The task is to find the biaxial strain in the (10-10) plane at which BN (wurtzite) has a density of 3.70 g/cm³, to within 0.01 g/cm³. The calculations use PET-OMAD-S in UPET 0.3.1. Calculations are available only at the following settings: -3, -2, -1 and 0 %.

A first calculation at 0 % yields 3.51 g/cm³.

The value so far is too low. Since stretching a crystal usually lowers its density, the next setting to try is -1 %, which gives 3.57 g/cm³.

Drawing a straight line through the last two points gives about -3.2 % for the target. The nearest setting we can use is -3 %. It gives 3.70 g/cm³.

That result is close enough to the target of 3.70 g/cm³, and no further runs are needed.